Goal: a mean nearest-neighbour distance of 2.393 Å, within 0.040 Å. Candidates: 10 crystals of three elements. Method: WC in GPAW 26.7.0, one candidate per run. The table below gives the known mean atomic mass of each candidate.

| candidate | structure | mean atomic mass (u) |
|---|---|---|
| Sc5InN6 | P2/m | 35 |
| ZnBeTe2 | P-4m2 | 82 |
| HfSiO4 | P-6m2 | 45 |
| LuScO3 | P3m1 | 54 |
| KTaO3 | cubic perovskite | 54 |
| ZrSiS | P4/nmm | 50 |
| ScBN2 | P3m1 | 21 |
| TiCuMo | half-Heusler | 69 |
| LaYO3 | P-6m2 | 55 |
| CsSnI3 | cubic perovskite | 126 |

Among crystals of three elements, earlier results link mean atomic mass and mean nearest-neighbour distance. A higher mean atomic mass mostly means a larger mean nearest-neighbour distance. We pick candidates on that basis.

First candidate: CsSnI3. Result: 3.340 Å. The result is above the target. We pick a crystal with a lower mean atomic mass. This is TiCuMo, at 69 u. It gives 2.564 Å. A straight line through the last two results puts the target at a mean atomic mass of about 56 u. Of those left, LaYO3 comes nearest, with 55 u. It gives 2.321 Å. Result: no crystal found. The runs so far and the search rule place the mean atomic mass between 55 u and 69 u. No untried candidate lies in that range. The closest value came from LaYO3, with 2.321 Å.